Task: find the biaxial strain in the (001) plane at which NbGe2 (I4/mmm) has a strain normal to the plane of 0.8 % (tolerance 0.1 %). Method: HSE06, in the unnamed code. Runs can be made only at -1.5, -0.75, +0.75 and +1.5 %.

The first run is at +1.5 % and gives -0.5 %. The value is too low. Given that a crystal that is stretched in a plane usually gets thinner across it, the appropriate next setting is +0.75 %. The run with +0.75 % gives -0.3 %.

Right direction, too short. Next run at -0.75 %: 0.4 %. The linear estimate is about -1.61 %, and the nearest setting available is -1.5 %. It gives 0.8 %. This is within the tolerance, and the search ends.